Which pressure gives GaN (wurtzite) the wanted Poisson's ratio

This entry looks for the pressure at which GaN (wurtzite) has a Poisson's ratio of 0.282, within 0.002. The runs use PET-OMAD-S in UPET 0.3.1. The choice of setting is limited to 0, 4, 8 and 12 GPa.

At 0 GPa, the first result is 0.263. The search began at the end of the range. That first value was too low. So the remaining settings all lie on one side. Next comes 8 GPa, which gives 0.298. The next setting comes from a straight line through the last two runs, which gives about 4.3 GPa. The nearest available choice is 4 GPa. The run there gives 0.282. The search ends here, after three runs. The result is within the tolerance.